The volume per atom of Ta2VC3 (Immm) is to be brought to 10.111 Å³ (tolerance 0.030 Å³) by varying the biaxial strain in the (100) plane. Each run uses PET-MAD-S 1.6 in UPET. Runs can be set up at -2.4, -1.2, 0, +1.2 and +2.4 %. Intermediate settings are not possible.

The first calculation, at 0 %, yields 10.428 Å³. The value is too high. Stretching a crystal usually gives it more volume, so the search moves to -1.2 %, which gives 10.258 Å³. A linear estimate gives about -2.2 %. Run at -2.4 %, nearest possible: 10.093 Å³. The target was 10.111 Å³, and this result is within tolerance. Done.

The table gives every run in order of execution.

| strain (%) | volume per atom (Å³) |
|---|---|
| 0 | 10.428 |
| -1.2 | 10.258 |
| -2.4 | 10.093 |